# Finding the share of Au replaced by Ag that gives Au8Sn (I4/mmm) a chosen density

The task is to find the share of Au replaced by Ag at which Au8Sn (I4/mmm) has a density of 9.6 g/cm³, give or take 0.3 g/cm³. We use SevenNet-l3i5 in SevenNet and try one setting after another. Only 0, 25, 50, 87.5 and 100 % are available as settings for the runs, and any answer must be chosen from among them.

Our first calculation, at 87.5 %, yields 10.6 g/cm³. This is too high, but from a single run we cannot yet tell which way to go, so we make a second run at 100 %. It gives 9.7 g/cm³. This is close enough to 9.6 g/cm³ to count as a match, so no further runs are needed. In total we made two runs.